Which of 8 crystals of space group P4/mmm has a mean nearest-neighbour distance of 2.56 Å, within 0.03 Å, is determined by calculating the mean nearest-neighbour distance of one candidate at a time with AM05 in Quantum ESPRESSO 7.5. The candidates and their known mean atomic mass are listed below.

| candidate | mean atomic mass (u) |
|---|---|
| Na2TaNbO6 | 42 |
| ZrNbCN | 53 |
| HgPbSeS | 130 |
| TiNbRu2 | 86 |
| NbRuMo2 | 96 |
| CdPbSeS | 108 |
| Fe2CoPd | 69 |
| ZnPbSeS | 96 |

Earlier results show that for crystals of space group P4/mmm the mean nearest-neighbour distance is mostly larger when the mean atomic mass is higher. The choice of candidates follows this trend. The first candidate is NbRuMo2, with a calculated mean nearest-neighbour distance of 2.71 Å. With the value too high, the next choice is TiNbRu2, whose mean atomic mass of 86 u is lower. The calculation gives 2.65 Å. A linear estimate from the last two results puts the target near a mean atomic mass of 71 u. The nearest remaining candidate is Fe2CoPd (69 u), which yields 2.56 Å. With this result the target of 2.56 Å is met within the tolerance, and the search among the crystals ends here.